Cu4O3 (I4_1/amd): adjusting strain along [100] under uniaxial stress to reach a required transverse strain

At which strain along [100] under uniaxial stress does the transverse strain of Cu4O3 (I4_1/amd) reach 0.49 %, within 0.05 %? This is answered by calculations with MACE-MPA-0 in MACE 0.3.16. The admissible settings are -1.5, -0.75, +0.75 and +1.5 %, and no values between them are computed.

The first run, at +1.5 %, gives -0.45 %.

The value so far is too low. Since a crystal that is stretched in one direction usually shrinks across it, the next setting is +0.75 %, which gives -0.23 %.

A linear estimate gives about -1.70 %. The next run uses the nearest available setting, -1.5 %, and yields 0.46 %.

The run at -1.5 % gives 0.46 %, close enough to 0.49 %. The search ends here after three runs.